Which of 10 crystals that contain phosphorus has a density of 6.702 g/cm³, within 0.100 g/cm³? The density is calculated with PET-OMat-S in UPET 0.3.1, one candidate at a time.

Each candidate's mean atomic mass is known from the start and appears in the following table.

| candidate | structure | mean atomic mass (u) |
|---|---|---|
| Al5In2Sb5P2 | Cm | 73.9 |
| ZrCoP2 | P4/nmm | 53.0 |
| Mg6SnP | Amm2 | 36.9 |
| VCrP8 | C2 | 35.1 |
| Pd3P | I-4 | 87.6 |
| Al2In3As2P3 | Cm | 64.1 |
| In6SbAs2P3 | Cm | 87.8 |
| CaFePF | P4/nmm | 36.5 |
| Hg2PBr | R3m | 128.0 |
| Ga8Sb7P | P3m1 | 90.1 |

To choose among the candidates, we use what earlier results for crystals that contain phosphorus show: a higher mean atomic mass mostly comes with a higher density. The search starts with Ga8Sb7P, which gives 5.199 g/cm³. The value is too low. A higher mean atomic mass should help, so Hg2PBr (128.0 u) is next. Its result is 6.730 g/cm³. This is close enough to 6.702 g/cm³, so this crystal is the answer to the search.